Minimum direct gap screening across crystals of space group I-4m2 that contain germanium

The aim is to find, among 10 crystals of space group I-4m2 that contain germanium, one with a minimum direct gap of 0.530 eV (tolerance 0.100 eV). Each candidate is calculated in turn with PBEsol in GPAW.

The table lists the mean nearest-neighbour distance for each candidate, from previous calculations.

\begin{tabular}{lr}
\hline
candidate & mean nearest-neighbour distance (Å) \\
\hline
HfTiSiGeO8 & 1.781 \\
Si2Ge & 2.382 \\
Sc2GeTe2Se2 & 2.768 \\
Sc2GeTe4 & 2.879 \\
Si4GeC5 & 1.901 \\
TiGeO4 & 1.906 \\
Si4GeSn & 2.416 \\
LaTaGe2O8 & 1.855 \\
HfSi2GeO8 & 1.707 \\
SiGe2 & 2.417 \\
\hline
\end{tabular}

The choice is guided by earlier results for crystals of space group I-4m2 that contain germanium, where a larger mean nearest-neighbour distance mostly came with a smaller minimum direct gap. First candidate: TiGeO4, with a minimum direct gap of 2.645 eV. Above target, so the next candidate has a larger mean nearest-neighbour distance: Sc2GeTe2Se2 at 2.768 Å. It gives 0.352 eV. The result is too low. SiGe2, whose mean nearest-neighbour distance is 2.417 Å and so smaller, gives 0.429 eV. That is below target. Next is Si2Ge, with a smaller mean nearest-neighbour distance of 2.382 Å. Result: 0.504 eV. This crystal meets the target within the tolerance. Total: four runs.